We have 8 crystals of four elements and want one whose degree of spin polarisation near the Fermi level is 97.98 %, give or take 3.00 %. The degree of spin polarisation near the Fermi level is calculated with PBEsol in GPAW with local orbitals, one candidate at a time. All geometries come from an earlier relaxation with PBE.

The mean atomic mass is already known for every candidate and is listed below.

\begin{tabular}{lr}
\hline
candidate & mean atomic mass (u) \\
\hline
Cd2CoTeO6 (Fm-3m) & 51 \\
CoGe2TeO6 (Fm-3m) & 43 \\
K2FeCoSe4 (C2) & 64 \\
SrTiBePb2 (P4/nmm) & 112 \\
MnZnPI (P3m1) & 70 \\
CoPb2TeO6 (Fm-3m) & 70 \\
MnCoPI (P3m1) & 68 \\
TaFePb2O6 (Pmm2) & 75 \\
\hline
\end{tabular}

Among crystals of four elements, a higher mean atomic mass has mostly gone with a lower degree of spin polarisation near the Fermi level in earlier results, so that is our guide here. We began with K2FeCoSe4, whose degree of spin polarisation near the Fermi level comes out at 87.79 %. That is too low, so we moved to a crystal with a lower mean atomic mass: Cd2CoTeO6, at 51 u. It gives 91.23 %. Since we fell short, the next candidate is CoGe2TeO6, whose mean atomic mass is lower at 43 u. It comes out at 96.64 %. So this is the crystal we were looking for, and the search ends after three runs.